The aim is to find the biaxial strain in its plane at which the maximum zone-centre phonon frequency without LO shift of SnS2 (single layer) reaches 360.8 cm⁻¹, within 1.0 cm⁻¹. Calculations with LDA in GPAW are used to answer this. The choice is limited to 0, +0.75, +1.5 and +3 %, because runs were possible only at these settings.

We start at +0.75 %, which gives 355.2 cm⁻¹.

This is too low, and one run does not show which way to go, so a second run is made at +1.5 %. It gives 349.8 cm⁻¹.

A straight line through the last two runs reaches the target at about -0.03 %. The nearest available setting is 0 %, which gives 360.5 cm⁻¹.

The difference from the target is within the tolerance, and the search was complete after three runs.